The aim is to find the strain along [100] under uniaxial stress at which the mean nearest-neighbour distance of Ti2Ru3W (Cmmm) reaches 2.6647 Å within 0.0005 Å. Each run uses PET-MAD-S 1.6 in UPET. Only the settings -1.5, -1, -0.5 and 0 % are available for calculation.

The search starts at 0 %, which gives 2.6667 Å. The last result was too high. The relevant physical fact is that stretching a crystal usually moves its atoms apart. Accordingly, -1 % was chosen next. This run gave 2.6632 Å.

The last two runs, joined by a straight line, point to about -0.57 %. The closest available setting, -0.5 %, gives 2.6649 Å. The deviation from 2.6647 Å is within the tolerance. In total, the search took three runs.